## Finding a crystal with a given formation energy among crystals of four elements

Here the task was to find, among 14 crystals of four elements, a crystal with a formation energy of -0.32 eV/atom (tolerance 0.08 eV/atom). We worked through them one by one with SevenNet-0 calculations in SevenNet 0.13.0.

From earlier calculations we already had the mean nearest-neighbour distance of each candidate, listed below.

```
candidate    structure  mean nearest-neighbour distance (Å)
Al5SbAs2P2         R3m                                2.434
ZrVMnOs          F-43m                                2.711
ZnInNiP           P3m1                                2.409
Al3InSb2P2         R3m                                2.495
TaPb2BiO6       P4/mmm                                2.246
InCuSn2O6         Amm2                                2.023
LiScN2O7            C2                                1.477
MgCu2SiO4        P-3m1                                1.851
Na3Li2ReO6          C2                                2.038
Zn4Te2SeS         C2/m                                2.699
ZrSi2GeO8        I-4m2                                1.712
BaRu2PbO6       P4/mmm                                2.170
Ni2Pt2SiGe3         Pm                                2.420
ZrHfCd2O6        Fm-3m                                2.224
```

The choice was guided by earlier results for crystals of four elements, where those with a larger mean nearest-neighbour distance mostly also had a higher formation energy.

We started with Ni2Pt2SiGe3, which gave -0.44 eV/atom. That was too low, so the next crystal had a larger mean nearest-neighbour distance. It was Al3InSb2P2, with 2.495 Å, and it gave -0.28 eV/atom. So this was the crystal we had been looking for.